**Matching a wanted electron affinity among films with (100) faces that contain oxygen**

We search 8 films with (100) faces that contain oxygen for an electron affinity of 2.58 eV, allowing a deviation of 0.10 eV. The calculations, one candidate at a time, use PBE0@PBE in GPAW 26.7.0. All calculations start from structures that were relaxed with LDA in a previous step.

Earlier calculations already give the band gap for each candidate, as listed in the following table.

```
candidate    crystal structure    film  band gap (eV)
HfGeO4(100)               Cmmm  12.9 Å           3.84
AlGaO3(100)               C2/m  11.5 Å           5.91
HfO2(100)             P4_2/nmc   7.0 Å           6.24
ZnO(100)              P4_2/mnm   8.3 Å           3.69
SiGeO4(100)             Pmn2_1   6.9 Å           3.85
ZrHfO4(100)               Pmmn   7.1 Å           6.14
CO2(100)              P4_12_12   8.0 Å           7.25
InHO2(100)              Pmn2_1   9.8 Å           4.29
```

Since earlier results for films with (100) faces that contain oxygen show that those with a larger band gap mostly have a smaller electron affinity, we let the band gap guide our choice. The calculation for ZrHfO4(100), our first candidate, yields 1.12 eV. The result lies below the target. Following the rule of thumb, we pick a crystal whose band gap is smaller, namely InHO2(100) (4.29 eV), and obtain 3.88 eV. Too high. A crystal with a larger band gap should bring us closer, so we try AlGaO3(100) with 5.91 eV, which gives 2.57 eV. With this result the search is over, because this crystal is the one being sought.